Calculations with PBEsol in VASP are used to locate the biaxial strain in its plane at which the film height of NbMoS4 (single layer) reaches 3.09 Å to within 0.01 Å. Runs are limited to 0, +1, +2 and +4 %, and no intermediate settings are available.

The first run, at 0 %, gives 3.11 Å.

At the extreme setting used first, the value was too high. Settings on one side are therefore the only ones left, and +2 % was tried next. It gave 3.07 Å.

A straight line through the last two runs reaches the target at about +1.0 %. The nearest available setting is +1 %, which gives 3.09 Å.

The result is within the tolerance of the target value, so no further runs are needed.